The aim is to find, among 15 crystals of space group P3m1, one with an effective electron mass of 0.770 mₑ, within 0.020 mₑ. We calculate the effective electron mass for one candidate at a time with PBE in VASP 6.6.1. Earlier calculations have already provided the band gap for all candidates. They are:

```
candidate     band gap (eV)
Be3Cd3Se2S4             1.0
LaScAl2O6               2.9
Mg2PbSeS2               1.6
ScAlGa2N4               2.4
ScInO3                  2.0
Al3In5N8                0.3
MgBe3O4                 4.6
Mg3Zn2CdTe6             1.1
ZnCd2HgS4               0.6
Y3Sc2GaN6               0.4
Rb2Al2BiSbO7            3.3
MgZn7S8                 2.2
MgCdS2                  1.9
Mg4Si3SnN8              0.8
MnCd2SeS2               0.4
```

Since earlier results for crystals of space group P3m1 show a larger band gap mostly going with a larger effective electron mass, the search follows that pattern when choosing candidates.

1. A first calculation for Mg4Si3SnN8 gives an effective electron mass of 0.225 mₑ.
2. The result is below the target, so the next candidate should have a larger band gap. Rb2Al2BiSbO7, with 3.3 eV, comes out at 0.759 mₑ.

This is the crystal the search was after, found after two runs.